**Searching among crystals of four elements for a prescribed formation energy**

Which of 12 crystals of four elements has a formation energy of -0.8885 eV/atom, within 0.0900 eV/atom? Calculations with PBE in VASP answer this, one candidate at a time.

The table below gives the mean nearest-neighbour distance of every candidate, taken from earlier calculations.

```
candidate,mean nearest-neighbour distance (Å)
SrCaZr2O6 (Amm2),2.121
Li3NbTe2S2 (Cmm2),2.451
NaInSi2O6 (C2/c),1.756
Mn2GaAg4Si (R-3m),2.759
NbV2RuO8 (C2/m),1.945
TiNbAl2Pt4 (P4/mmm),2.743
Ti2TaCo3Ge3 (Amm2),2.468
Al2Ga4SbN5 (P3m1),2.007
HfTiV2O8 (P2),1.933
K2TaSbO6 (P4/mmm),2.175
Cs4VBiCl12 (R-3m),2.753
SrTi2SnO6 (P4mm),1.993
```

The candidates are chosen with a rule drawn from earlier results for crystals of four elements, in which those with a larger mean nearest-neighbour distance have mostly shown a higher formation energy. A first calculation, for HfTiV2O8, gives -2.7854 eV/atom. To raise the result, a crystal with a larger mean nearest-neighbour distance is chosen, namely Ti2TaCo3Ge3 at 2.468 Å, and it yields -0.5139 eV/atom. Taking the last two results as lying on a straight line, one expects the target near a mean nearest-neighbour distance of 2.380 Å. We therefore calculate Li3NbTe2S2, whose mean nearest-neighbour distance of 2.451 Å is the closest left, and obtain -0.8606 eV/atom. That agrees with -0.8885 eV/atom within the tolerance, so this crystal is the one we were looking for.